Goal: a bulk modulus of 49.1 GPa (tolerance 6.0 GPa) among 10 crystals that contain aluminium. Method: PET-OMat-S in UPET 0.3.1, one candidate per run. Earlier calculations provide the volume per atom for all candidates. I list them here.

\begin{tabular}{lrr}
\hline
candidate & structure & volume per atom (Å³) \\
\hline
Be2AlGaIr4 & R-3m & 12.6 \\
YAlN2 & R-3m & 11.5 \\
Al7Co & P2/m & 15.1 \\
Al2GaTe3 & C2/m & 25.7 \\
AlCu8 & I4/mmm & 12.1 \\
Al5Sb2As2P & R3m & 25.5 \\
Al2Co & CdI2 type & 13.7 \\
Al5CoAg2 & P-3m1 & 15.6 \\
Ta2AlCu & P4/mmm & 15.9 \\
YAl10InN12 & P-1 & 9.4 \\
\hline
\end{tabular}

Earlier results for crystals that contain aluminium link the two properties: a larger volume per atom mostly means a lower bulk modulus. I pick the candidate accordingly.

I started with AlCu8 and obtained 137.2 GPa.

The result is above the target. Next came Ta2AlCu, with a larger volume per atom of 15.9 Å³, which gave 163.7 GPa.

Against the rule of thumb, Ta2AlCu moved away from the target. Since the volume per atom does not decide everything, I carried on. To bring the value down, I picked Al2GaTe3, with a larger volume per atom (25.7 Å³), and got 45.6 GPa.

This crystal is the one I was looking for.